Finding the strain along [0001] under uniaxial stress at which CaCuP (P6_3/mmc) reaches a chosen transverse strain

Here I looked for the strain along [0001] under uniaxial stress that gives CaCuP (P6_3/mmc) a transverse strain of 0.511 %, allowing a deviation of 0.050 %. All runs used PBEsol in the unnamed plane-wave code. Since the calculations can only be done at -3, -1.5, +1.5 and +3 %, the question really comes down to which of these settings gets closest.

I started at +3 %, which gives -0.512 %. The current result is too low, and a crystal that is stretched in one direction usually shrinks across it. Putting those two together, the next setting to try was +1.5 %. It gave -0.250 %. Drawing a straight line through the last two results puts the target at roughly -2.9 %. The closest setting I could use is -3 %, and it gives 0.502 %. This result is within the tolerance, which ends the search.